At which strain along [111] under uniaxial stress does the electron mean free path at 300 K of AlRh (CsCl type) reach 56.67 nm, within 0.05 nm? Calculations with PBEsol in the unnamed plane-wave code answer this question. Only the following settings are available for the runs: -1.5, -1, -0.5 and 0 %.

The search begins at 0 %, which gives 55.93 nm. Because the opening run already used the outermost setting and came out too low, the search could move in one direction only. The next run used -0.5 %, with the result 56.34 nm. According to a straight line through the last two runs, about -0.90 % should meet the target. The run at -1 %, the closest setting, gives 56.68 nm. Since the result falls within the tolerance of the target, the search ends.